To determine at which strain along [111] under uniaxial stress the mean nearest-neighbour distance of Si (diamond) comes to 2.3510 Å (within 0.0020 Å), we performed a series of PBE calculations with CP2K. Runs can be carried out only at -2, -1, 0, +1 and +2 %, with no intermediate settings.

The first run, at +1 %, gives 2.3680 Å.

With the current value too high, the choice of the next setting follows from the fact that stretching a crystal usually moves its atoms apart. Accordingly, 0 % is calculated next and yields 2.3658 Å.

Moving in the same direction to -1 %, since the last step had not gone far enough, we find 2.3518 Å.

The result lies close enough to 2.3510 Å to fall within the tolerance, and no further runs are needed.

The table below lists all of the runs described above, in the order in which they were carried out.

```json
[
  {"strain (%)": 1, "mean nearest-neighbour distance (Å)": 2.3680},
  {"strain (%)": 0, "mean nearest-neighbour distance (Å)": 2.3658},
  {"strain (%)": -1, "mean nearest-neighbour distance (Å)": 2.3518}
]
```